# A search by maximum gap near the Fermi level among point defects in crystals that contain selenium

The task is to find, among 12 point defects in crystals that contain selenium, one with a maximum gap near the Fermi level of 0.308 eV, within 0.060 eV. Candidates are calculated one by one with PBEsol in GPAW.

Below is the change in volume per atom for each candidate, taken from earlier calculations.

| candidate | crystal structure | defect | change in volume (%) |
|---|---|---|---|
| LiGaSe2 | I-42d | Zn-doped, cell of 32 atoms | 0.83 |
| TaCu2AgSe4 | P-42m | Mo-doped, cell of 32 atoms | −0.43 |
| Sr3CaSe4 | Pm-3m | Ag-doped, cell of 32 atoms | −1.91 |
| MgSc2Se4 | I4_1/amd | Cl-doped, cell of 28 atoms | −0.60 |
| ZnSe | P6_3mc | Li-doped, cell of 36 atoms | −0.10 |
| Cd2SeS | R3m | N-doped, cell of 28 atoms | −3.42 |
| Ge2TeSe | Cm | 11.1% Bi, −1% biaxial strain in the (010) plane | 0.01 |
| TiSn3Se2S6 | Cm | P-doped, cell of 24 atoms | 2.22 |
| Zn3CdTeSe3 | Cm | 8.33% Sb | 1.41 |
| VCu3Se4 | P-43m | Zn-doped, cell of 32 atoms | 1.37 |
| Mn2SeS | R-3m | Br-doped, cell of 28 atoms | −0.26 |
| SrLi4Se2I2 | P4/mmm | S-doped, cell of 36 atoms | −1.78 |

Earlier data on point defects in crystals that contain selenium help here. Those with a larger change in volume per atom tend to have a smaller maximum gap near the Fermi level. So the change in volume per atom points to the next candidate.

N-doped Cd2SeS is calculated first. It gives 0.515 eV.

Too high. Next comes a crystal with a larger change in volume per atom, Ag-doped Sr3CaSe4 (−1.91 %). Result: 1.848 eV.

The result for Ag-doped Sr3CaSe4 moved away from the target. This goes against the rule of thumb. So the change in volume per atom is not all that counts. The search goes on. Since the result is too high, the next candidate has a larger change in volume per atom. This is Zn-doped VCu3Se4, with 1.37 %. Its result: 0.540 eV.

A straight line through the last two results puts the target at a change in volume per atom of about 1.95 %. Of the candidates left, P-doped TiSn3Se2S6 comes nearest, at 2.22 %. It gives 0.284 eV.

The tolerance is met, so this is the crystal we wanted.